The task: find one of 9 crystals of three elements whose longitudinal speed of sound is 8.712 km/s, within 0.200 km/s. We calculate candidates one by one with SevenNet-l3i5 in SevenNet.

Each candidate comes with a known mean atomic mass, listed below.

```json
[
  {"candidate": "Ga3InSb4 (P-43m)", "mean atomic mass (u)": 101.4},
  {"candidate": "Mn3Ni3Ge2 (R-3m)", "mean atomic mass (u)": 60.8},
  {"candidate": "Ta3NbIr4 (I4/mmm)", "mean atomic mass (u)": 175.6},
  {"candidate": "Mg3CdO4 (Pm-3m)", "mean atomic mass (u)": 31.2},
  {"candidate": "TiAlRu2 (Heusler)", "mean atomic mass (u)": 69.2},
  {"candidate": "HfCrSb2 (P-3m1)", "mean atomic mass (u)": 118.5},
  {"candidate": "MnCoB8 (P2/m)", "mean atomic mass (u)": 20.0},
  {"candidate": "TaTeF2 (P4/mmm)", "mean atomic mass (u)": 86.6},
  {"candidate": "ZnSiN2 (P3m1)", "mean atomic mass (u)": 30.4}
]
```

Among crystals of three elements, a higher mean atomic mass mostly goes with a lower longitudinal speed of sound, as earlier results show. This guides our next pick. First we calculate Mn3Ni3Ge2. We get 4.816 km/s. This is too low. So we pick a crystal with a lower mean atomic mass: MnCoB8, with 20.0 u. It gives 8.845 km/s. This crystal meets the target. No further calculation is needed.